# Progress on finding the biaxial strain in the (001) plane that gives Si3Ge5 (Cm) the wanted mean nearest-neighbour distance

For Si3Ge5 (Cm) we set out to find the biaxial strain in the (001) plane at which its mean nearest-neighbour distance reaches 2.381 Å, within 0.001 Å, by calculation with LDA in CP2K 2026.2. Only the settings 0, +0.5, +1 and +1.5 % were available for runs, and no values between them have been computed.

A first run at 0 % yielded 2.371 Å. The value obtained so far was too low, and since stretching a crystal usually moves its atoms apart, the search moved to +1 %, which gave 2.380 Å. That is close enough to the target of 2.381 Å, and no further runs were needed.